The question is which of 13 films with (11-20) faces has a surface energy of 3.7 J/m², within 0.1 J/m². I calculated the surface energy with PBEsol in VASP, one candidate at a time. Here is the mean nearest-neighbour distance for each candidate, taken from earlier calculations:

```
candidate,crystal structure,film,mean nearest-neighbour distance (Å)
Cd2AsCl(11-20),P3m1,6.7 Å,2.552
TaAlSiC(11-20),R3m,9.1 Å,2.165
HfWN2(11-20),P-6m2,5.8 Å,2.081
CoPt(11-20),R-3m,8.0 Å,2.505
Li3AgPCl(11-20),R3m,3.5 Å,2.349
Cd5SeS4(11-20),R3m,4.2 Å,2.462
Al4GaSb2As3(11-20),R3m,8.3 Å,2.507
NiPd2IrSi2(11-20),P3m1,7.9 Å,2.364
GeTe(11-20),R3m,10.4 Å,2.722
NiRuSi4(11-20),R-3m,5.8 Å,2.319
AlBSbAs(11-20),R3m,5.8 Å,2.128
Ga2In3Sb2As3(11-20),R3m,4.3 Å,2.545
NbWC(11-20),P3m1,6.2 Å,2.080
```

What helps here is that, in earlier results for films with (11-20) faces, a larger mean nearest-neighbour distance has mostly come with a lower surface energy. So the mean nearest-neighbour distance can guide which one to check. The first candidate is CoPt(11-20), and its surface energy comes out at 2.4 J/m². The value falls short, so the search moves to a smaller mean nearest-neighbour distance. NiRuSi4(11-20), with 2.319 Å, comes out at 1.5 J/m². NiRuSi4(11-20) went in the opposite direction to what the mean nearest-neighbour distance suggested, so the mean nearest-neighbour distance is only a rough guide. Since the result is below the target, I picked a crystal with a smaller mean nearest-neighbour distance, HfWN2(11-20) with 2.081 Å, and got 2.7 J/m². Too low means going to a smaller mean nearest-neighbour distance. For NbWC(11-20) (mean nearest-neighbour distance 2.080 Å) the result is 3.7 J/m². It's within the tolerance, so this is the one. Total: four runs.